Among 10 crystals of space group I4/mmm that contain platinum, one is sought with an elastic constant C33 of 260.6 GPa, within 4.0 GPa. Since each elastic constant C33 must be calculated with SevenNet-0 in SevenNet, the candidates are taken one by one. The table below lists the formation energy of every candidate, taken from earlier calculations.

```
candidate,formation energy (eV/atom)
Co2PtSi6,-0.469
Ni2PdPt,-0.047
Al6CuPt2,-0.700
Al2NiPt,-0.827
Pd2Pt3,0.004
Fe2CoPt,-0.124
Fe2NiPt,-0.115
MgPd2Pt5,-0.299
Co2NiPt,-0.056
Pt2Ru3,0.080
```

For crystals of space group I4/mmm that contain platinum, earlier results indicate that a higher formation energy mostly goes with a higher elastic constant C33, and the choice of candidates is guided by this.

We begin with Co2PtSi6, which gives 169.8 GPa. Since the value lies below the target, Pt2Ru3 follows, with its higher formation energy of 0.080 eV/atom. It yields 294.3 GPa. The last two results indicate, by a linear estimate, a formation energy of roughly -0.069 eV/atom. Among those left, Co2NiPt with -0.056 eV/atom is nearest, and its result is 263.2 GPa. With this value the target of 260.6 GPa is met within the tolerance, and this crystal is taken as the one sought.